PBEsol calculations in VASP 6.6.1 locate the strain along [010] under uniaxial stress that gives CoPdSi2 (P2_1) a transverse strain of -0.61 %, within 0.10 %. The available runs cover -3, -1.5, +1.5 and +3 % and no settings in between.

We start at -1.5 % and obtain 0.59 %.

The current result is too high, and a crystal that is stretched in one direction usually shrinks across it. The search therefore tries +1.5 % next and obtains -0.56 %. That meets the target of -0.61 % within the tolerance, and the search stops.